# Biaxial strain in the (001) plane required for a target electronic permittivity in Al3BN4 (P-43m)

The aim is to find the biaxial strain in the (001) plane at which the electronic permittivity of Al3BN4 (P-43m) reaches 4.93, within 0.01. This is determined from PBE calculations in Quantum ESPRESSO 7.5. Before the present calculations, each structure was relaxed with PBEsol. No runs can be made at settings other than 0, +1.2, +2.4 and +3.6 %.

At 0 %, the first calculation gives 4.84. Starting from an extreme setting gave a value that is too low. That leaves settings on one side only, and the next run, with +2.4 %, gives 4.90. From a straight line through the two latest points, the target lies at about +3.6 %. At +3.6 %, the nearest setting, the result is 4.94. With this result the target of 4.93 is met within the tolerance, after three runs in total.